The question is which of 17 crystals of space group Immm that contain nitrogen reaches an effective electron mass of 0.081 mₑ, to within 0.020 mₑ. Each candidate is calculated separately with PBEsol, using VASP 6.6.1.

Each candidate's band gap is known from earlier calculations. The values are:

```
candidate   band gap (eV)
Al4InN5              3.05
Sc2GaN3              0.76
Sc2InN3              1.07
YGa2N3               0.93
Ga4InN5              0.34
GaIn2N3              0.32
Y2InN3               1.19
Sc4InN5              0.51
YSc2Al2N5            0.44
YIn2N3               0.46
YAl4N5               1.47
Al2GaN3              2.63
YSc2Ga2N5            0.77
AlGa2N3              1.28
ScIn2N3              0.83
Sc2Al2InN5           1.33
Sc2Ga2InN5           1.20
```

For crystals of space group Immm that contain nitrogen, earlier results give a useful rule: when the band gap is larger, the effective electron mass is mostly larger too. The choice below follows this rule. The first calculation is for Y2InN3 and gives 0.365 mₑ. To lower the result, we choose a smaller band gap. The candidate GaIn2N3 (0.32 eV) gives 0.089 mₑ. This matches the target of 0.081 mₑ within the tolerance, so this crystal is the one we are looking for.